We seek the share of Ga replaced by In for which the calculated film height of GaTe (single layer) equals 5.16 Å within 0.03 Å. All runs use PBEsol in GPAW 26.7.0. For this question, the available settings are 0, 33.3, 50, 83.3 and 100 % only.

At 0 %, the starting point, the result is 4.99 Å.

An extreme setting was used first, and the value it produced is below the target. Because no setting lies further out, the search proceeds inward to 33.3 %, which gives 5.17 Å.

This meets the target of 5.16 Å within the tolerance. The search is complete.